Finding the biaxial strain in the (100) plane that gives SrTaNO2 (I4/mcm) a chosen density

What biaxial strain in the (100) plane gives SrTaNO2 (I4/mcm) a density of 8.02 g/cm³, within 0.02 g/cm³? PBEsol calculations in the unnamed code provide the answer. The choice is limited to 0, +1.5, +3 and +4.5 %, since runs are possible only there.

The first result, at 0 %, is 8.18 g/cm³. So far the result is too high, and stretching a crystal usually lowers its density. The search therefore continues with +1.5 %, giving 8.01 g/cm³. This is within the tolerance, so the search ends after two runs.